How the uniaxial stress of HfVO4 (P2_1/c) depends on strain along [010] under uniaxial stress: status of the search

This part concerns HfVO4 (P2_1/c). Using MACE-MPA-0 calculations in MACE, I search for the strain along [010] under uniaxial stress at which its uniaxial stress is −2.110 GPa, give or take 0.200 GPa. I can only run calculations at the following settings: -1.6, -0.8, +0.8 and +1.6 %.

At +1.6 % I get 2.306 GPa. The value so far was too high. Since more stretching needs more tensile stress, I moved to −0.8 %, on the side this points to, and obtained −1.104 GPa. Drawing a straight line through the last two results, I estimate the target at roughly −1.51 %. I ran the closest available setting, −1.6 %, and got −2.188 GPa. This meets the target within the tolerance, so I concluded the search after three runs.